## Step by step: screening crystals that contain cadmium for their band gap

We want to find, among 13 crystals that contain cadmium, a crystal with a band gap of 0.85 eV, allowing 0.10 eV either way. The band gap is calculated for one candidate after another with HSE06 in VASP. The structures used here were relaxed beforehand with PBE, another method. We already have the mean atomic mass for all the candidates, as listed here.

```
candidate             mean atomic mass (u)
Cd8Te3Se4S (P3m1)                    101.9
BaCd2AsP (P4mm)                       93.6
Cd2HgTe3 (I-4m2)                     134.7
Zn3CdSe2S2 (Cmm2)                     66.3
MgCdPb2O6 (R3)                        64.7
ZnCdSn2O6 (R3)                        51.1
Zn3Cd4Te7 (Imm2)                     109.9
CdHgIr2O6 (Amm2)                      79.3
Cd2SnSeS2 (P3m1)                      81.1
MgZnCd2Te4 (Cm)                      103.1
Zn2Cd6Se5S3 (Cm)                      81.0
Cs2CdFeGe6N6 (Fm-3m)                  59.6
Zn2CdHgS4 (P3m1)                      71.5
```

A useful pattern from earlier results: among crystals that contain cadmium, a higher mean atomic mass mostly comes with a smaller band gap. We will use this as a guide.

1. Starting with Zn2Cd6Se5S3, we get a band gap of 1.71 eV.
2. Too high. The next candidate should have a higher mean atomic mass, so we take MgZnCd2Te4, at 103.1 u, and get 1.82 eV.
3. The rule of thumb did not hold for MgZnCd2Te4, whose result moved away from the target. Other things besides the mean atomic mass play a role, so the search goes on. To bring the value down toward the target, we try Cd2HgTe3, with a higher mean atomic mass of 134.7 u. The result is 0.78 eV.

This is within the tolerance of the target, so this crystal is the one we were looking for.